The mean nearest-neighbour distance of Li3P (P6_3/mmc) depends on the biaxial strain in the (0001) plane, and PBEsol runs in SIESTA are used to find where it reaches 2.479 Å, within 0.002 Å. Only the settings -2, -1, 0, +1 and +2 % are supported for runs.

The initial run is made at 0 % and gives 2.489 Å. The result is too high, and because stretching a crystal usually moves its atoms apart, the search moves to −2 %. This run gives 2.468 Å. From the last two runs, a linear estimate places the target at about −1.0 %. At −1 %, the nearest setting available, the result is 2.479 Å. This is within the tolerance of the target, and the search ends after three runs.